Adjusting pressure to reach a chosen mean nearest-neighbour distance in Pt2Si (I4/mmm)

The question was at which pressure the mean nearest-neighbour distance of Pt2Si (I4/mmm) came to 2.45 Å, within 0.01 Å. This was answered by PBE calculations in Quantum ESPRESSO. Runs were possible only at 0, 2.5, 5 and 10 GPa.

A first calculation at 0 GPa gave 2.49 Å.

The value so far was too high. Since pressure usually brings the atoms closer together, the next run used 5 GPa, on the side this pointed to, and gave 2.47 Å.

Fitting a straight line to the last two runs gave about 10.0 GPa. The closest setting on hand, 10 GPa, was run next and gave 2.45 Å.

At 10 GPa the value was 2.45 Å, close enough to 2.45 Å. The search ended after three runs.